For Si2GeC (Cm), the question is which share of Si replaced by Ga gives a lattice parameter b of 3.3906 Å, to within 0.0010 Å. It is answered with PET-MAD-S 1.6 calculations in UPET. Runs can be performed only at 0, 5.56, 8.33 and 16.67 %.

First run: 3.3940 Å at 8.33 %.

Too high, but a single run cannot show which way to go. A second run at 0 % gives 3.3823 Å.

By a linear estimate the target lies at about 5.9 %. The nearest setting is 5.56 %, and it returns 3.3906 Å.

This is within the tolerance, so the search ends.